Task: find the biaxial strain in the (001) plane that gave Hf3PbO8 (Immm) a band gap of 3.83 eV, to within 0.03 eV. The calculations were done with HSE12 in VASP. Before these calculations, the crystal structures had been relaxed with r2SCAN. Runs could be carried out only at -3, -2, -1 and 0 %, so the search was restricted to these settings.

The search started with a run at 0 %, which gave 3.42 eV. With the first run at the end of the available range and its result too low, every remaining candidate lay on one side. We took -2 % next and obtained 3.82 eV. The value was within the tolerance of the target, which ended the search.